Using PBEsol in the unnamed plane-wave code, I vary the share of Tl replaced by K until the density of LiTlIBr (R3m) is 5.83 g/cm³ to within 0.10 g/cm³. My runs have to be done at one of 0, 33.3, 66.7 and 100 %.

First setting tried: 33.3 %. Result: 5.05 g/cm³. The value is below the target. To find out which way to move, I ran 0 %, which gives 5.85 g/cm³. That matches 5.83 g/cm³ within tolerance. Done.